To find which of 13 crystals that contain aluminium has a band gap of 6.2 eV, within 0.1 eV, we run HSEsol calculations in VASP on one candidate at a time. The structures used here come from an earlier relaxation with PBE, a different method.

Each candidate's mean atomic mass is already available:

| candidate | mean atomic mass (u) |
|---|---|
| NbAlPb2O6 (Pmm2) | 63.0 |
| YScAlN3 (P3m1) | 33.8 |
| AlIn3Bi4 (P-43m) | 150.9 |
| AlGa4P5 (I-4m2) | 46.1 |
| ScAlIn2O6 (P-6m2) | 39.8 |
| Al2S3 (R-3c) | 30.0 |
| ScAlO3 (R32) | 24.0 |
| YAlBi2O6 (P4/mmm) | 63.0 |
| AlIn5Sb4P2 (P3m1) | 95.8 |
| ScAlInN3 (Cm) | 38.1 |
| AlGaIn4P6 (Cm) | 61.8 |
| ZnAl2Se4 (Ama2) | 62.2 |
| AlIn3As4 (Cm) | 83.9 |

We can use a trend from earlier results: in crystals that contain aluminium, a higher mean atomic mass usually comes with a smaller band gap.

We start with ZnAl2Se4. Its band gap comes out as 2.5 eV. Since the value is too low, the next candidate has a lower mean atomic mass: ScAlO3 with 24.0 u, giving 6.2 eV. The answer is ScAlO3, with 6.2 eV.